NiCuAg4Sn2 (Pm): finding the biaxial strain in the (001) plane that gives the wanted mean nearest-neighbour distance

The question here is which biaxial strain in the (001) plane brings the mean nearest-neighbour distance of NiCuAg4Sn2 (Pm) to 2.7931 Å, within 0.0010 Å. I ran PBE in VASP to find it. The available runs cover -3.6, -2.4, -1.2 and 0 % and nothing in between.

The run at 0 % comes out at 2.8024 Å. At this point the value was too high, and it is known that stretching a crystal usually moves its atoms apart. Following that, I tried −1.2 %, which gave 2.8008 Å.

That moved toward the target without reaching it. Next is −3.6 %, further on, which gives 2.7776 Å. A straight line through the last two runs reaches the target at about −2.0 %. The nearest setting available is −2.4 %, which gives 2.7929 Å. This result meets the target within the tolerance, and four runs were enough.

Each run discussed in this entry appears in the following table, in the order it was made.

```
strain (%)  mean nearest-neighbour distance (Å)
0                                        2.8024
−1.2                                     2.8008
−3.6                                     2.7776
−2.4                                     2.7929
```